This problem asks for the biaxial strain in the (0001) plane that brings the mean nearest-neighbour distance of W3MoS8 (P-6m2) to 2.4183 Å, within 0.0007 Å. Each run is a GFN1-xTB calculation in tblite 0.8.0. Only the settings -2.25, -1.5, -0.75 and 0 % are available for the runs.

The search begins at 0 %, where the result is 2.4238 Å.

With the value too high, the choice of the next setting follows from physics: stretching a crystal usually moves its atoms apart. The run at -1.5 % gives 2.4141 Å.

Drawing a straight line through the last two points puts the target near -0.85 %. The next run is therefore made at -0.75 %, the nearest available setting, and gives 2.4188 Å.

This is within the tolerance, and the search ends here.